**Candidate search for a given mean nearest-neighbour distance among crystals that contain iron**

Target: a mean nearest-neighbour distance of 2.00 Å, within 0.03 Å, among 11 crystals that contain iron. Candidates are calculated one at a time with WC in SIESTA 5.4.2. The table lists the mean atomic mass of each candidate, known beforehand.

\begin{tabular}{lrr}
\hline
candidate & structure & mean atomic mass (u) \\
\hline
Fe3Sn & Fm-3m & 71.56 \\
FePd & P4/mmm & 81.13 \\
LaFeAsO & P4/nmm & 71.42 \\
MnFePt2 & I-4m2 & 125.24 \\
CaMnFeP2 & I-4m2 & 42.56 \\
FeWO4 & P2/c & 50.61 \\
FeNi3 & Fm-3m & 57.98 \\
FeCoB2 & Pmc2\_1 & 34.10 \\
Sc2FeRuO6 & R3 & 34.28 \\
FeNi & CsCl type & 57.27 \\
MnFeCo3Ni3 & R-3m & 57.96 \\
\hline
\end{tabular}

For crystals that contain iron, earlier results indicate that mean atomic masses and mean nearest-neighbour distances mostly rise together. Candidates are chosen accordingly.

First candidate: CaMnFeP2. Its mean nearest-neighbour distance is 2.37 Å.

Too high. Next is FeCoB2, with the lower mean atomic mass of 34.10 u, giving 1.96 Å.

By a linear estimate from the last two results, the target lies at about 34.93 u in mean atomic mass. Next is Sc2FeRuO6 (34.28 u): 2.00 Å.

This crystal matches the target of 2.00 Å. The search ends after three runs.